The task is to find the biaxial strain in the (001) plane at which ZnCuAs (half-Heusler) has an in-plane stress of 0.614 GPa, to within 0.090 GPa. I use PBEsol in VASP for the runs. Runs are possible at -2, -1, +1 and +2 %, and at no settings outside this list.

The run at +1 % comes first and gives 0.297 GPa. The value so far is too low. Since more stretching needs more tensile stress, I moved to +2 %, which gave 0.656 GPa.

This result is close enough to the target of 0.614 GPa, and I end the search after two runs. If I interpolate between the runs, exactly 0.614 GPa corresponds to roughly +1.88 %.